The exercise asked which of 15 crystals of space group Imm2 had a mean nearest-neighbour distance of 2.227 Å, within 0.040 Å. The mean nearest-neighbour distance was calculated with r2SCAN in VASP, one candidate at a time.

Before any runs were made, the mean atomic mass of every candidate was available, and the table listed it.

```
candidate    mean atomic mass (u)
AlB3As2N2                      30
Ga3AsP2                        58
Zr2SeS                         73
CoNi3RuSi10                    41
SiC3                           16
AlIn4As4P                      82
Mg2Hg3Te4Se                   124
Al5GaIn2As8                    65
HfTi2CN2                       52
HfWSi2O8                       46
Ta2NbV2C5                      62
ZnCd4Te5                      115
In2BP3                         56
Nb2V2CN3                       43
TiWN2                          65
```

Among crystals of space group Imm2, earlier results showed that the mean nearest-neighbour distance was mostly larger where the mean atomic mass was higher. The search followed this trend.

1. The first candidate was AlB3As2N2, whose mean nearest-neighbour distance came out as 1.763 Å.
2. Since the value was below the target, the search moved to a higher mean atomic mass with Al5GaIn2As8, at 65 u, which gave 2.475 Å.
3. The linear estimate from the last two runs was a mean atomic mass of about 53 u. Among the crystals left, HfTi2CN2, at 52 u, was nearest, and its calculation gave 2.150 Å.
4. Drawing a straight line through the last two results, we estimated that the target lay at a mean atomic mass of about 55 u. The closest remaining candidate was In2BP3 (56 u), which gave 2.185 Å.
5. The value lay below the target, so the search moved to a higher mean atomic mass. For Ga3AsP2, with 58 u, the calculation gave 2.372 Å.

The search was closed after five runs. Based on what had been computed and on the rule that steered the choice of candidates, a mean atomic mass between 56 u and 58 u was expected for the wanted crystal. No untried candidate fell between those bounds. The result nearest to the goal was 2.185 Å, obtained for In2BP3.